## Matching a target electronic permittivity within a set of crystals that contain actinium

The question here is which of 8 crystals that contain actinium has an electronic permittivity of 4.26, within 0.02, where the electronic permittivity is calculated with PBEsol in the unnamed plane-wave code one candidate at a time. The table below collects the band gap for every candidate, taken from earlier calculations.

| candidate | structure | band gap (eV) |
|---|---|---|
| Ac4Br3ClO4 | I4mm | 4.028 |
| Ac2PH2Br | P-3m1 | 1.320 |
| AcCl3 | P6_3/m | 4.942 |
| AcBr3 | P6_3/m | 3.966 |
| Ac2BrClO2 | P4mm | 4.106 |
| AcBrO | P4/nmm | 3.948 |
| AcClO | P4/nmm | 4.174 |
| Ac4BrCl3O4 | I4mm | 4.156 |

Since earlier results for crystals that contain actinium show that those with a larger band gap mostly have a lower electronic permittivity, we let the band gap guide which candidate comes next.

For AcBrO, the first candidate, the calculation yields 4.56. Because the result is too high, we choose AcClO next, whose band gap of 4.174 eV is larger. Its value is 4.17. A linear estimate based on the last two results points to a band gap of about 4.122 eV. Among the candidates still open, Ac2BrClO2 (4.106 eV) is nearest, giving 4.35. That is too high, so a crystal with a larger band gap is next: Ac4BrCl3O4, whose band gap is 4.156 eV. It gives 4.26. With 4.26, Ac4BrCl3O4 meets the target of 4.26, and the search ends after four runs.